### Finding the strain along [1-100] under uniaxial stress that gives Si3N4 (P31c) the wanted minimum direct gap

This part looks for the strain along [1-100] under uniaxial stress that gives Si3N4 (P31c) a minimum direct gap of 4.54 eV, within 0.01 eV. All runs use PBEsol in VASP. We can only run the calculation at 0, +0.5, +1 and +1.5 %.

The first run, at 0 %, gives 4.60 eV.

A first run at the outermost setting gave a value that was too high. The only way to go from there is toward the other end, so we tried +1 % next and got 4.51 eV.

A straight line through the last two runs reaches the target at about +0.67 %. The nearest available setting is +0.5 %, which gives 4.56 eV.

The target of 4.54 eV lies between the results for +0.5 % and +1 %, which are neighbouring settings, but neither is within the tolerance. The closer one is +0.5 %, with 4.56 eV. A straight line between the two results reaches the target at about +0.70 %.

To keep things easy to follow, all runs are collected below in the order they were done.

| strain (%) | minimum direct gap (eV) |
|---|---|
| 0 | 4.60 |
| 1 | 4.51 |
| 0.5 | 4.56 |